We look for the share of Si replaced by Cu that brings the density of CoSi2 (fluorite) to 7.06 g/cm³, within 0.08 g/cm³, using PBE calculations in the unnamed plane-wave code. We can compute the crystal only at 0, 12.5, 62.5, 87.5 and 100 %.

The search opens at 12.5 % with a result of 5.29 g/cm³. The value falls short, but a single point gives no direction. A second run at 87.5 % yields 7.11 g/cm³. This one is within the tolerance, and the search finishes. Interpolating between the runs, exactly 7.06 g/cm³ would fall at about 85.4 %.